The task is to find the biaxial strain in its plane that brings the density of states near the Fermi level of ReMoS4 (single layer) to 0.554 states/eV per atom within 0.004 states/eV per atom. To this end, calculations were performed with PBE in VASP. Calculations can be carried out only at the following settings: -1.6, -0.8, 0, +0.8 and +1.6 %.

The initial run was made at +1.6 % and produced 0.588 states/eV per atom. The first run used the setting at one end of the range, and its value came out too high. That leaves only the settings on one side, so 0 % is tried next. It gives 0.555 states/eV per atom. The result is within the tolerance, so no further runs are required.